### Biaxial strain in the (0001) plane required for a target volume per atom in EuZn2Sb2 (P-3m1)

The aim is the biaxial strain in the (0001) plane at which EuZn2Sb2 (P-3m1) has a volume per atom of 24.4 Å³, within 0.1 Å³. Runs with PBEsol in the unnamed plane-wave code are used to find it. Runs are available only at -3, -2, -1 and 0 %.

The first run, at -1 %, gives 24.9 Å³. So far the value was too high. The next setting, -2 %, lies on the side indicated by the fact that stretching a crystal usually gives it more volume. Its result was 24.6 Å³. A linear estimate from the last two results puts the target near -2.7 %. The closest setting is -3 %, which gives 24.4 Å³. At -3 %, the value 24.4 Å³ lies within the tolerance, and the search ends after three runs.